Tuning the minimum direct gap of WMoTe2Se2 (P-6m2) by biaxial strain in the (0001) plane

This page records a search for the biaxial strain in the (0001) plane that brings the minimum direct gap of WMoTe2Se2 (P-6m2) to 0.330 eV (tolerance 0.010 eV), using GLLB-SC as implemented in GPAW. All calculations start from structures relaxed with r2SCAN+D3(BJ). The setting may take the values -0.5, 0, +0.5 and +1 % and no others.

Starting at 0 %, the calculation returns 0.477 eV. The value is too high. To establish which way to move, a further run is made at +0.5 %, with the result 0.398 eV. According to a straight line through the last two values, the target should be met at roughly +0.93 %. The run at +1 %, the nearest setting available, gives 0.324 eV. This value meets the target within the tolerance, and the search is therefore complete.

For reference, the runs are summarised below in the order of their execution.

| strain (%) | minimum direct gap (eV) |
|---|---|
| 0 | 0.477 |
| 0.5 | 0.398 |
| 1 | 0.324 |